The question is which of 11 crystals of space group Imm2 has a band gap within 0.070 eV of 2.387 eV. Calculations with PBE in Quantum ESPRESSO are made for one candidate after another. The crystal structures had been relaxed with PBEsol before these calculations. For all candidates, the mean atomic mass is known in advance. It is listed in the following table.

| candidate | mean atomic mass (u) |
|---|---|
| In3SbAs2 | 102.68 |
| NaNO2 | 17.25 |
| Ge3Pb5O8 | 86.37 |
| Sc2GeTe2SeS | 75.54 |
| Si7C3 | 23.26 |
| Cd2HgSeS2 | 94.75 |
| BaSrPdO3 | 63.23 |
| Sc2Al2GaP5 | 36.85 |
| AlIn2SbN2 | 67.73 |
| CsTlP2S6 | 59.16 |
| In2S3 | 65.16 |

Among crystals of space group Imm2, a higher mean atomic mass mostly goes with a smaller band gap, as earlier results show. The search uses this to choose the next candidate. The first candidate is Sc2Al2GaP5. Its band gap comes out as 1.162 eV. Being below the target, this calls for a candidate with a lower mean atomic mass. NaNO2, at 17.25 u, gives 2.436 eV. The target was 2.387 eV, and this result lies within the tolerance. This crystal is therefore the one that was sought.